Runs with r2SCAN in VASP 6.6.1 are used to find the biaxial strain in the (001) plane that brings the density of YSc4N5 (C2/m) to 4.71 g/cm³, within 0.01 g/cm³. Calculations are available only at -2, -1, 0, +1 and +2 %.

A first run at +2 % yields 4.50 g/cm³.

The value so far is too low. Since stretching a crystal usually lowers its density, the next setting is 0 %, which gives 4.64 g/cm³.

A linear estimate from the last two runs puts the target near -1.0 %. The closest available setting is -1 %, which gives 4.71 g/cm³.

This is within the tolerance, so the search ends after three runs.